Screening films with (100) faces for a given ionisation energy

The goal is a crystal with an ionisation energy of 6.97 eV. A deviation of up to 0.10 eV is accepted. There are 15 films with (100) faces to choose from. We calculate them one by one with r2SCAN in the unnamed code. Earlier calculations provide the mean nearest-neighbour distance for each candidate, as listed in the table.

| candidate | crystal structure | film | mean nearest-neighbour distance (Å) |
|---|---|---|---|
| YTaO4(100) | P2_1 | 15.3 Å | 2.0105 |
| LaTaO4(100) | I-4m2 | 10.0 Å | 2.0055 |
| GaAg2BS4(100) | I-4 | 11.0 Å | 2.1246 |
| Sc2GaN3(100) | Cmc2_1 | 5.4 Å | 2.0034 |
| PbO2(100) | Pbcn | 7.6 Å | 2.1065 |
| Si3SnCl(100) | – | 13 Å, H-capped, Cl at the surface | 2.3001 |
| In2BAs3(100) | Imm2 | 7.8 Å | 2.2553 |
| Ta2O5(100) | Cmmm | 3.9 Å | 1.8760 |
| Al2Ga3Sb4As(100) | Imm2 | 6.4 Å | 2.5955 |
| SiGeN2O(100) | P2_1 | 9.5 Å | 1.6742 |
| AgSbS(100) | Pnma | 12.3 Å | 2.4551 |
| BaZrO3(100) | I4/mcm | 11.9 Å | 2.1605 |
| BaZn2P2(100) | I4/mmm | 5.9 Å | 2.5405 |
| Ca2SnO4(100) | Pbam | 8.6 Å | 2.1233 |
| SiGeO4(100) | C2/m | 8.7 Å | 1.7787 |

Earlier work on films with (100) faces shows a trend. A larger mean nearest-neighbour distance mostly comes with a lower ionisation energy. The next candidate is chosen with this in mind.

1. First comes AgSbS(100). Its result is 4.85 eV.
2. The value falls short of the target. A smaller mean nearest-neighbour distance is called for. YTaO4(100) has 2.0105 Å and gives 7.03 eV.

This crystal meets the target of 6.97 eV. No more candidates need testing.